Tuning the minimum optical phonon frequency of NbN (WC type) by shear strain between [11-20] and [0001]

Using the unnamed code with PBEsol, I determine at which shear strain between [11-20] and [0001] the minimum optical phonon frequency of NbN (WC type) is 488.86 cm⁻¹, to within 2.00 cm⁻¹. The set of settings I can compute is fixed to 0, +1.2, +2.4 and +3.6 %, and no other setting can be checked.

At 0 %, the first calculation yields 524.56 cm⁻¹.
I began at the extreme setting of the range. That result was above the target, which leaves only the settings on one side. With +2.4 % I get 503.06 cm⁻¹.
Drawing a straight line through the last two runs puts the target at roughly +4.0 %. I take +3.6 %, the nearest available, and get 487.82 cm⁻¹.
This is within the tolerance, so I stop here.